The question: which of 12 crystals of space group I-4m2 has a formation energy of -0.336 eV/atom, within 0.020 eV/atom? We calculate the formation energy with PBEsol in ABINIT, one candidate at a time. We start from known values. Earlier calculations give the following volumes per atom:

| candidate | volume per atom (Å³) |
|---|---|
| GeBi2Te4 | 32.42 |
| Zn2CdTe3 | 29.94 |
| HfSi2SnO8 | 10.71 |
| B3PN2 | 7.60 |
| Ga3As2P | 21.79 |
| BaGaCuP2 | 19.87 |
| Cu2AgBr3 | 23.97 |
| GeBi2S4 | 23.95 |
| AlIn2Sb2P | 29.55 |
| In2BP3 | 20.08 |
| GeBi2Se4 | 26.89 |
| TiNiRuSi2 | 13.69 |

Among crystals of space group I-4m2, a larger volume per atom mostly goes with a higher formation energy, according to earlier results. That helps us pick the next candidate.

The first candidate is GeBi2S4, and its formation energy comes out as -0.263 eV/atom. Since the result is above the target, we pick Ga3As2P, with a smaller volume per atom of 21.79 Å³. Result: -0.338 eV/atom. This is the crystal we were looking for, found after two runs.